**Which biaxial strain in the (110) plane brings AlNi (CsCl type) to the set density**

Goal: find the biaxial strain in the (110) plane at which the density of AlNi (CsCl type) reaches 6.113 g/cm³, within 0.010 g/cm³. Calculations with PBE in SIESTA answer this. We can run at -3, -2, -1 and 0 %, nothing in between.

Starting at -2 %: 6.026 g/cm³.

Next run: -3 %, chosen because the value is too low and stretching a crystal usually lowers its density. It gives 6.117 g/cm³. Close enough to 6.113 g/cm³, and the search stops here.